Target: maximum zone-centre phonon frequency without LO shift = 364 cm⁻¹ ± 7 cm⁻¹. Candidates: 8 crystals of space group I-42d. Method: PET-OMat-S in UPET 0.3.1, one candidate per run. The following table gives the known mean atomic mass of all candidates.

| candidate | mean atomic mass (u) |
|---|---|
| CdSnAs2 | 95.24 |
| LiGaSe2 | 58.65 |
| CdGeAs2 | 83.72 |
| CuBSe2 | 58.07 |
| Ga2SnTe | 96.44 |
| TlCuSe2 | 106.47 |
| InCuTe2 | 108.39 |
| NaInS2 | 50.48 |

In earlier results for crystals of space group I-42d, the maximum zone-centre phonon frequency without LO shift mostly falls as the mean atomic mass rises: a higher mean atomic mass goes with a lower maximum zone-centre phonon frequency without LO shift. The candidates are chosen accordingly. TlCuSe2 is calculated first. Its maximum zone-centre phonon frequency without LO shift is 185 cm⁻¹. The result falls short of the target. The next candidate has a lower mean atomic mass: CuBSe2 (58.07 u), giving 566 cm⁻¹. A linear estimate gives about 83.73 u for the mean atomic mass required. Among the candidates not yet calculated, CdGeAs2 is closest at 83.72 u. Its result is 246 cm⁻¹. Too low. Next: LiGaSe2, with a lower mean atomic mass (58.65 u). Result: 333 cm⁻¹. The search ends without a result. From the results so far and the rule that guided the search, the wanted crystal should have a mean atomic mass between 58.07 u and 58.65 u. No untried candidate lies in this range. The closest result is that of LiGaSe2, 333 cm⁻¹.